# Selection of a crystal with a required ionisation energy from films with (010) faces

This entry records the search for a crystal, among 13 films with (010) faces, with an ionisation energy of 5.00 eV, within 0.10 eV. The ionisation energy is calculated with PBE in SIESTA, one candidate at a time. The crystal structures had been relaxed with PBEsol before these calculations were performed. Previous calculations give the following values of the band gap for the candidates.

| candidate | crystal structure | film | band gap (eV) |
|---|---|---|---|
| Zn2CdHgS4(010) | Cm | 3.9 Å | 2.83 |
| YTlBr4(010) | Cmmm | 5.2 Å | 3.20 |
| YTaO4(010) | P2/c | 5.4 Å | 4.68 |
| Si2Ge3Sn(010) | Imm2 | 12.1 Å, H-capped | 0.72 |
| Ga2SiGeO7(010) | Cm | 12.4 Å | 2.70 |
| BaCSNCl(010) | P2_1/m | 9.2 Å | 4.06 |
| TaCrO4(010) | Cmmm | 6.6 Å | 0.59 |
| Au2O3(010) | Fdd2 | 12.8 Å | 0.21 |
| BaSrZn2S2O2(010) | Amm2 | 5.8 Å | 2.29 |
| Zn2SeS(010) | Cm | 5.8 Å | 2.42 |
| LiAsSe2(010) | Cc | 8.1 Å | 0.75 |
| Cu2SnS3(010) | Cc | 17.2 Å | 0.19 |
| Zn5TeSe3S(010) | Imm2 | 6.0 Å | 1.78 |

For films with (010) faces, previous results show a tendency for the ionisation energy to be higher where the band gap is larger. This is used to guide the search.

1. The search begins with Zn2SeS(010), for which the calculated ionisation energy is 5.70 eV.
2. With the value too high, Zn5TeSe3S(010) is chosen next for its smaller band gap of 1.78 eV. The calculation returns 5.11 eV.
3. Too high, so LiAsSe2(010) is tried next, with a smaller band gap of 0.75 eV. Its result is 5.23 eV.
4. Contrary to expectation, LiAsSe2(010) gives a value further from the target. The band gap is evidently not the only factor, and the search proceeds. With the value too high, TaCrO4(010) is chosen next for its smaller band gap of 0.59 eV. The calculation returns 4.95 eV.

This crystal therefore meets the target of 5.00 eV within the tolerance and is the one sought.